Finding the share of In replaced by Sc that gives InN (rock salt) a chosen transverse speed of sound

At which share of In replaced by Sc does the transverse speed of sound of InN (rock salt) come to 5.076 km/s, within 0.100 km/s? Calculations with PET-MAD-S 1.6 in UPET give the answer. Keep in mind that runs exist for 0, 25, 50, 75 and 100 % only.

The first run, at 50 %, gives 4.387 km/s. Too low. Since one point says nothing about the direction, we make a second run at 100 %, which gives 6.263 km/s. The last two runs, joined by a straight line, point to about 68 %. The nearest available setting is 75 %. It gives 5.144 km/s. The result lies within the tolerance, and no further runs are needed.